At what strain along [1-100] under uniaxial stress does HfPtSe2S2 (P3m1) reach a density of 7.63 g/cm³, to within 0.01 g/cm³? To find out, we run MACE-MPA-0+D3(BJ) calculations in MACE at several settings. The set of settings that can be run is fixed to -1, 0, +1 and +2 %.

Our first setting is 0 %, which gives 7.69 g/cm³. So far the value is too high, and stretching a crystal usually lowers its density. That points to +2 % as the next setting, and it gives 7.63 g/cm³. That is close enough to 7.63 g/cm³, and the search ends after two runs.